The task is to find, among 14 crystals that contain oxygen, a crystal whose volume per atom is 15.7 Å³. A deviation of 0.2 Å³ is allowed. The calculations use PBEsol in VASP, one crystal after another. The mean atomic mass is known in advance for each crystal. Here are the values.

| candidate | mean atomic mass (u) |
|---|---|
| Cd2Bi2O7 (Fd-3m) | 68.62 |
| La2YAlO6 (P3m1) | 48.97 |
| Sc3AlO6 (R32) | 25.78 |
| Li2NbSbO6 (R-3) | 32.45 |
| NaBiO2 (P4mm) | 65.99 |
| LaLuAl2O6 (Pm) | 46.38 |
| Ti2SnPb3O9 (Pmm2) | 65.34 |
| Sr2NiWO6 (I4/m) | 51.38 |
| GaInO3 (R3c) | 46.51 |
| GePbCO (R3m) | 76.96 |
| CaZrRuPbO6 (F-43m) | 53.56 |
| Na2Li2VInO6 (Cm) | 26.80 |
| SiGeSb2O (Cc) | 72.05 |
| ScAlCd4O7 (P6_3/mmc) | 48.74 |

What do earlier results tell us? For crystals that contain oxygen, the volume per atom is mostly larger when the mean atomic mass is higher. We pick candidates with this in mind.

First we calculate Na2Li2VInO6. This gives 14.4 Å³. We are too low. A crystal with a higher mean atomic mass should help. Li2NbSbO6 has 32.45 u and gives 10.5 Å³. For Li2NbSbO6 the value moved the wrong way. The rule of thumb fails here. The mean atomic mass alone does not decide the result. We continue. We are too low. A crystal with a higher mean atomic mass should help. CaZrRuPbO6 has 53.56 u and gives 12.8 Å³. The result lies below the target. So we turn to NaBiO2, which has a higher mean atomic mass of 65.99 u. Its value is 15.3 Å³. Draw a straight line through the last two points. It meets the target near a mean atomic mass of 67.98 u. The closest remaining candidate is Cd2Bi2O7 (68.62 u). The result is 13.9 Å³. The value for Cd2Bi2O7 went away from the target. The mean atomic mass is clearly not the only factor. The search continues. We are too low. A crystal with a higher mean atomic mass should help. GePbCO has 76.96 u and gives 15.8 Å³. This crystal meets the target of 15.7 Å³. We stop after six runs.